## On the share of As replaced by P required for a specified Poisson's ratio in ScAs (rock salt)

The aim is to determine the share of As replaced by P at which the Poisson's ratio of ScAs (rock salt) reaches 0.241 to within 0.001. The question is addressed through calculations with PBEsol in VASP. Runs were possible at 0, 25, 50, 75 and 100 % only, and the discussion below is confined to these settings.

As a starting point, the calculation at 100 % gives 0.237. The value obtained at the extreme setting used first is too low. This leaves only the settings on one side to be examined, beginning with 75 %, for which the calculation gives 0.239. A linear estimate based on the last two runs places the target near 50 %. The closest setting that can be used is 50 %, and there the result is 0.241. The result agrees with the target of 0.241 to within the tolerance, so no further runs are required.